Finding the share of V replaced by Ta that gives V3MoO8 (Cm) a chosen density

We seek the share of V replaced by Ta at which V3MoO8 (Cm) has a density of 8.021 g/cm³, to within 0.200 g/cm³, and determine it with PBE calculations in the unnamed plane-wave code. Only a discrete set of settings can be examined here, namely 0, 33.3, 66.7 and 100 %.

A first calculation at 33.3 % yields 5.494 g/cm³. Since the value is too low and a single run gives no direction, a further run follows at 100 %. It gives 7.936 g/cm³. This lies within the tolerance of the target, so the search ends after two runs.